### Screening of crystals of space group I4/mmm for a set elastic constant C12

Which of 11 crystals of space group I4/mmm has an elastic constant C12 of 61.12 GPa, within 4.00 GPa? The elastic constant C12 is calculated with SevenNet-l3i5 in SevenNet 0.13.0, one candidate at a time. From earlier calculations, the formation energy is known for every candidate:

```
candidate  formation energy (eV/atom)
Ce2CuO4                       -2.6859
HfH2                          -0.4756
Au2BC2                         1.1979
ZrPb3                          0.0565
ThMn2Ge2                      -0.4960
Y2ScInN4                      -1.2264
Y2ScBN4                       -0.7218
ZnGa2Ir2                      -0.0898
K5Br4Cl                       -1.8805
Mg4Sb2O                       -0.9674
Sc2TeO2                       -2.7391
```

For crystals of space group I4/mmm, earlier results indicate that the elastic constant C12 is mostly higher where the formation energy is higher, which informs the choice of candidate. Starting with HfH2, the elastic constant C12 comes out as 139.23 GPa. Too high. Next comes Ce2CuO4, whose formation energy is lower at -2.6859 eV/atom, and it gives 138.68 GPa. Sc2TeO2 follows, as its formation energy of -2.7391 eV/atom is lower and the last result was too high. The result is 63.29 GPa. This is within the tolerance of the target, so this crystal is the one sought.